The aim of this search is to find the pressure at which the density of Zr2Ti3N5 (C2/m) reaches 6.34 g/cm³, within 0.01 g/cm³. Each setting is checked by a calculation with PBEsol in Quantum ESPRESSO 7.5. Calculations are limited to a fixed set of settings, namely 0, 1.5, 3 and 4.5 GPa.

A first calculation at 1.5 GPa yields 6.38 g/cm³.
It is known that pressure raises the density. With the value so far too high, the workflow continues on the side this indicates and calculates 0 GPa, which yields 6.34 g/cm³.
The result is within the tolerance, so the workflow accepts it and stops the search.